This memo covers a search through 11 crystals of three elements for a mean nearest-neighbour distance of 1.80 Å, with a tolerance of 0.04 Å. I run MACE-MPA-0 calculations in MACE on one candidate at a time. For each candidate I already have the mean atomic mass:

| candidate | structure | mean atomic mass (u) |
|---|---|---|
| BaPtSi3 | I4mm | 83.3 |
| ZnSnO3 | Cm | 46.4 |
| YScO3 | Cm | 36.4 |
| AlCuRu2 | Pmm2 | 73.2 |
| Al3InSe4 | Pm-3m | 64.0 |
| NbSi6C7 | R3m | 24.7 |
| Mg2TeS | P4/mmm | 52.1 |
| TiSi3O8 | Immm | 21.7 |
| ScTaPt2 | Amm2 | 154.0 |
| Y2Te2S | P-6m2 | 93.0 |
| CoPt2Rh | C2/m | 138.0 |

For crystals of three elements, earlier results link a higher mean atomic mass to a larger mean nearest-neighbour distance in most cases. That guided which candidate I took.

The first candidate is YScO3, with a mean nearest-neighbour distance of 2.12 Å. That is too high, so the next candidate should have a lower mean atomic mass. I chose TiSi3O8, whose mean atomic mass is 21.7 u. It gives 1.80 Å. This is the crystal I was looking for, so the search ends here.